Out of 12 crystals that contain lanthanum, the aim was to find one with a Young's modulus of 96 GPa, allowing 9 GPa. Candidates were calculated one after another with MACE-MPA-0+D3(BJ) in MACE.

Before the search, we gathered the formation energy of each candidate from earlier calculations:

| candidate | structure | formation energy (eV/atom) |
|---|---|---|
| LaAlTe3 | P3m1 | -0.818 |
| LaScAl2O6 | P4/mmm | -3.338 |
| LaLuTa2O8 | C2 | -3.470 |
| LaYTa2O8 | C2 | -3.469 |
| La2YCu3O6 | C2/m | -2.460 |
| LaSc2N3 | P-3m1 | -1.785 |
| Ba2LaSbO6 | Fm-3m | -2.874 |
| KLaHfSnO6 | P4/mmm | -2.963 |
| CsLaTe2 | R-3m | -1.480 |
| La4C4S3O | Cm | -1.333 |
| LaSc2BiO6 | R3 | -3.173 |
| La2TiPbO6 | R-3 | -3.019 |

For crystals that contain lanthanum, earlier results indicated that a higher formation energy mostly went with a lower Young's modulus. We used this to choose among the candidates.

Starting with LaLuTa2O8, we found a Young's modulus of 175 GPa. The last value exceeded the target, so La2YCu3O6, with its higher formation energy of -2.460 eV/atom, was calculated next, giving 89 GPa. With the value inside the tolerance around the target of 96 GPa, this crystal was the answer, found after two runs.